Exercise: at which biaxial strain in the (010) plane does the mean nearest-neighbour distance of MgAl2O4 (Imma) reach 1.856 Å, within 0.002 Å? Calculations with PBE in the unnamed code answer this. We may compute the crystal at -1.2, 0, +1.2 and +2.4 % and at no other setting.

Run 1, at +1.2 %, gives 1.871 Å.

So far the result is too high, and stretching a crystal usually moves its atoms apart. This points to 0 %, which gives 1.860 Å.

Right direction, but not far enough. Going on to -1.2 % gives 1.849 Å.

Between -1.2 % and 0 % the result passes 1.856 Å, but no available setting lies within the tolerance. Best: 0 %, giving 1.860 Å. A straight line through the two results gives about -0.4 % for 1.856 Å.